# Finding the share of Sn replaced by Ga that gives BaSn5 (P6/mmm) a set mean nearest-neighbour distance

SIESTA calculations with PBEsol guide the search. The target is a mean nearest-neighbour distance of 2.98 Å for BaSn5 (P6/mmm), within 0.02 Å. We vary the share of Sn replaced by Ga. We restrict the search to the settings we can compute, which are 0, 20, 60, 80 and 100 %.

Run one uses 100 % and yields 2.84 Å.

With the first run placed at the extreme end of the range and its result too low, the search could only move in one direction. 80 % was therefore tried next, giving 2.89 Å.

We draw a straight line through the last two results. It hits the target near 44 %. We run at 60 %, the closest setting, and get 2.98 Å.

That is close enough to 2.98 Å, and we stop here after three runs.